# Strain along [110] under uniaxial stress as a means of setting the Drude plasma energy of Ir (fcc)

At which strain along [110] under uniaxial stress does the Drude plasma energy of Ir (fcc) reach 11.079 eV, within 0.007 eV? This was determined by LDA calculations in SIESTA. The setting may take the values -0.8, 0, +0.8 and +1.6 % and no others.

Starting at 0 %, the calculation returns 11.010 eV. As the value falls short of the target and the direction is not yet known, the next run is placed at +0.8 %. It gives 10.990 eV. Reversing direction to -0.8 % gives 11.083 eV, as the previous step had led away from the target. This agrees with the target of 11.079 eV within the tolerance, and the search ends after three runs. An interpolation between the runs places the exact target of 11.079 eV near -0.756 %.